Among 13 sheets that contain sulfur, one was sought whose effective hole mass came to 0.305 mₑ, to within 0.020 mₑ. The candidates were calculated one by one with PBEsol, using VASP. Values of the band gap, known for each candidate from earlier work, are given in the table below.

```
candidate    band gap (eV)
ScSnSbS4               0.9
ZrSn2Se3S3             0.5
Hg2Sb2Se5S             0.7
ScTa2BiS4O4            1.8
Zr8TeSe3S12            0.4
Mo2Te2SeS              1.3
ZrHfTiSnS8             0.7
GaIn2Sb3S9             1.0
Mo4Te3Se4S             1.4
Hf2SnS6                1.0
InSiTeS2               1.5
SiSeS                  0.6
Mo4TeSe4S3             1.5
```

For sheets that contain sulfur, earlier work had found that the effective hole mass tended to be larger when the band gap was larger. This served as a guide in choosing candidates. The first crystal calculated was Zr8TeSe3S12. Its effective hole mass came out at 0.193 mₑ. Since the result was too low, the search moved to ZrSn2Se3S3, a crystal with a larger band gap of 0.5 eV. Its value was 0.313 mₑ. The crystal examined last was accordingly the one being looked for.